For a set of 8 crystals that contain selenium, a candidate with a minimum direct gap of 0.8 eV, within 0.1 eV, was sought. The calculations were performed with the unnamed plane-wave code and HSE12s, one candidate at a time. All calculations were performed on geometries previously relaxed with HSE06.

The mean atomic mass of each candidate, which is already known, is listed in the following table.

\begin{tabular}{lrr}
\hline
candidate & structure & mean atomic mass (u) \\
\hline
CaCu2Se2 & P-3m1 & 65 \\
In2Ag2TeSe3 & C2 & 101 \\
Cd4HgTe4Se & R3m & 124 \\
Ga2Ag2TeSe3 & C2 & 90 \\
Al2Ag2TeSe3 & C2 & 79 \\
ZnCd4Te4Se & R3m & 110 \\
MgCd4Te4Se & R3m & 106 \\
BeCd4Te4Se & R3m & 105 \\
\hline
\end{tabular}

Among crystals that contain selenium, a higher mean atomic mass has been found in earlier results to go mostly with a smaller minimum direct gap, and the selection was guided accordingly.

The calculation for ZnCd4Te4Se, chosen as the first candidate, yielded 1.3 eV. As the value was too high, Cd4HgTe4Se was taken next because of its higher mean atomic mass of 124 u. A value of 0.8 eV was obtained. This crystal is therefore the one that was sought, and the search was ended.